### Matching a desired effective electron mass within crystals of 5 elements

This study searches 9 crystals of 5 elements for an effective electron mass of 1.04 mₑ within 0.04 mₑ. Each candidate is evaluated in turn with PBEsol+D3(BJ) as implemented in SIESTA. The crystal structures had previously been relaxed with PBE. The candidates are listed below together with their band gap, as obtained in earlier calculations.

| candidate | band gap (eV) |
|---|---|
| Mg4ZnHg3Te6Se2 (Cm) | 0.78 |
| CsKH4SO5 (Cm) | 3.70 |
| CsAgH4SO5 (Cm) | 2.98 |
| Na4SiGeS5O (Cm) | 2.08 |
| Mg2ZnHgTe3Se (Aem2) | 1.00 |
| CsCuH4SO5 (Cm) | 2.56 |
| Na4SiGeSO5 (Cm) | 2.69 |
| Mg4Zn3HgTe6Se2 (Cm) | 1.18 |
| Na4SiGeS4O2 (Cm) | 2.42 |

The choice of candidates is guided by the observation, from earlier results for crystals of 5 elements, that a larger band gap tends to coincide with a larger effective electron mass.

Mg2ZnHgTe3Se is calculated first and gives 0.10 mₑ. The result is below the target, so CsAgH4SO5, with a larger band gap of 2.98 eV, is calculated next and gives 1.03 mₑ. The result agrees with 1.04 mₑ within the tolerance, so this crystal is the one sought.